Aim: to find which of 9 films with (100) faces that contain tungsten has a surface energy of 1.96 J/m², within 0.09 J/m². The surface energy is calculated with LDA in VASP, one candidate at a time. For each candidate, the mean nearest-neighbour distance is already available from previous calculations, as follows.

| candidate | crystal structure | film | mean nearest-neighbour distance (Å) |
|---|---|---|---|
| WP(100) | Pnma | 8.5 Å | 2.425 |
| TaW5(100) | P2/m | 5.5 Å | 2.541 |
| WMoN2(100) | Pnnm | 7.3 Å | 2.090 |
| NbW(100) | Cmmm | 8.0 Å | 2.655 |
| W3Mo2(100) | C2/m | 12.8 Å | 2.614 |
| NbWO4(100) | Cmmm | 13.9 Å | 1.956 |
| TaWMo(100) | Fmm2 | 7.9 Å | 2.594 |
| TiWO4(100) | I-4m2 | 7.7 Å | 1.881 |
| WMoSi4(100) | C2/m | 3.9 Å | 2.480 |

Within films with (100) faces that contain tungsten, the mean nearest-neighbour distance and the surface energy have so far tended to rise together, those with a larger mean nearest-neighbour distance mostly having a higher surface energy. This informs the selection.

1. First to be calculated is W3Mo2(100), with 3.80 J/m².
2. Above target. Next: WMoN2(100), smaller mean nearest-neighbour distance (2.090 Å). Result: 2.51 J/m².
3. The result exceeds the target. The next candidate therefore has a smaller mean nearest-neighbour distance: NbWO4(100) (1.956 Å), which gives 1.74 J/m².

After three runs, the search was stopped. The selection rule, applied to the data collected, places the required mean nearest-neighbour distance between 1.956 Å and 2.090 Å. No untried candidate lies within these bounds. Nearest result: NbWO4(100), with 1.74 J/m².